Here we're looking for the pressure that gives Al2SbAs (P-4m2) an isotopically pure lattice thermal conductivity at 300 K of 30.86 W/(m K), within 0.30 W/(m K). The calculations are done with PBEsol in VASP. We can only run it at 1, 2, 3 and 4 GPa, so those are the settings to pick from.

Starting at 1 GPa, we get 36.09 W/(m K).

Too high on the first try, and that was at the end of the range, so there is nothing further in that direction. We go to 2 GPa, which comes out at 34.95 W/(m K).

Good direction, so we keep going to 4 GPa, which gives 30.88 W/(m K).

That's within the tolerance of the target, so we can stop here.